**Volume per atom of Sr2TaSnO6 (P4/mmm) versus pressure: search for a target value**

Runs with PBE in SIESTA determine at which pressure the volume per atom of Sr2TaSnO6 (P4/mmm) comes to 14.09 Å³, within 0.02 Å³. Only the settings 0, 1.5, 3 and 4.5 GPa are accessible to the calculations.

A first run at 0 GPa gives 14.42 Å³. The result so far is too high. The search continues on the side indicated by the fact that pressure lowers the volume per atom, with 3 GPa giving 14.10 Å³. This is within tolerance of the target, 14.09 Å³, and the search ends after two runs.